A crystal with a target density from a set of crystals of space group R-3 that contain oxygen

One candidate at a time, LAK calculations in VASP 6.6.1 give the density of 12 crystals of space group R-3 that contain oxygen, until one reaches 4.7 g/cm³ within 0.1 g/cm³. For all candidates, the mean atomic mass is known beforehand:

| candidate | mean atomic mass (u) |
|---|---|
| SrSnB2O6 | 32.39 |
| MgSnB2O6 | 26.06 |
| Li8PbO6 | 23.91 |
| AlInB2O6 | 25.94 |
| Ag2WSnO6 | 61.43 |
| La2MgSiO6 | 42.62 |
| SnPbB2O6 | 44.35 |
| Na2WSnO6 | 44.45 |
| Na2MgC2O6 | 17.30 |
| La2CdSiO6 | 51.43 |
| BaSnB2O6 | 37.37 |
| CaSnB2O6 | 27.64 |

Earlier results for crystals of space group R-3 that contain oxygen show that those with a higher mean atomic mass mostly have a higher density, which guides the choice. The search begins with Li8PbO6, at 4.2 g/cm³. The value is below the target. A candidate with a higher mean atomic mass, CaSnB2O6 at 27.64 u, gives 4.1 g/cm³. The result for CaSnB2O6 runs against the rule of thumb and away from the target, showing that more than the mean atomic mass counts. The search goes on. To raise the result, SrSnB2O6 is chosen for its higher mean atomic mass of 32.39 u. It gives 4.5 g/cm³. A linear estimate from the last two results gives a mean atomic mass of about 34.77 u. The closest remaining candidate, BaSnB2O6 at 37.37 u, yields 4.7 g/cm³. With the target of 4.7 g/cm³ met within tolerance, this crystal ends the search. In total, four runs were made.